Question: at which pressure does the volume per atom of ZnCu2SnO4 (P4mm) come to 13.4 Å³, within 0.1 Å³? I answer it with r2SCAN+D3(BJ) calculations in the unnamed code. Runs are possible at 0, 1.5, 3 and 4.5 GPa only.

Starting point 0 GPa. Result: 14.1 Å³. So far the result is too high. I know that pressure lowers the volume per atom. That points to 3 GPa, and there I got 12.9 Å³.

A linear estimate gives about 1.7 GPa. I take 1.5 GPa, the nearest setting, and get 13.4 Å³. That meets the target of 13.4 Å³, and I end the search.